The target is a lattice parameter b of 3.5339 Å for Zr3HfO8 (C2/m), within 0.0060 Å. We calculate with PBEsol in SIESTA to locate the pressure that gives it. Runs are available at 0, 4, 8 and 16 GPa and at no other setting.

At 0 GPa, the first calculation yields 3.5838 Å.
It is known that pressure usually shortens the lattice parameters. As the present result is too high, the search continues with 4 GPa and finds 3.5657 Å.
A straight line through the two latest points meets the target near 11.0 GPa. At 8 GPa, the closest available setting, we obtain 3.5513 Å.
Drawing a straight line through the last two results places the target near 12.8 GPa. We take 16 GPa, the nearest setting we can use, and obtain 3.5199 Å.
The search ends without a suitable setting. The target of 3.5339 Å lies between the results for 8 GPa and 16 GPa, which are neighbours, but neither falls within the tolerance. The closest is 16 GPa, with 3.5199 Å, and a straight line between the two results reaches the target at about 12.4 GPa.